We seek the isotropic strain that brings the pressure of ZnSe (zinc blende) to -4 GPa. The tolerance is 1 GPa. Calculations use PBE in the unnamed code. Calculations are available only at -1.54, -0.49, +0.87 and +3.34 %.

A first run at +0.87 % yields -1 GPa. So far the value is too high. The next setting is +3.34 %, chosen because compressing the lattice raises the pressure. It gives -4 GPa. The target is reached within the tolerance. In total, two runs were made.